Finding the wanted in-plane Young's modulus among single layers

Using PET-OMAD-S+D3(BJ) in UPET, we calculate the in-plane Young's modulus of 14 single layers one at a time until one lies within 4 N/m of 263 N/m. Previous calculations provide the mean nearest-neighbour distance of each candidate. The table lists them.

```
candidate   mean nearest-neighbour distance (Å)
W3Te2Se4                                  2.559
Ga2TeS                                    2.449
ZnSnBr6                                   2.591
Ga6Te3SeS2                                2.456
BN                                        1.445
InS                                       2.509
ZnGeBr6                                   2.496
WSe2                                      2.515
AlB3P4                                    1.910
BP                                        1.844
AlBP2                                     1.961
ZnSiBr6                                   2.424
BAs                                       1.943
SnO2                                      2.099
```

For single layers, earlier results link a larger mean nearest-neighbour distance to a lower in-plane Young's modulus in most cases. The choice of candidates follows this rule. The first candidate is ZnGeBr6. Its in-plane Young's modulus comes out as 24 N/m. The result falls short of the target. We pick a crystal with a smaller mean nearest-neighbour distance, BN at 1.445 Å, and obtain 262 N/m. This crystal is the one that was looked for, and the search ends.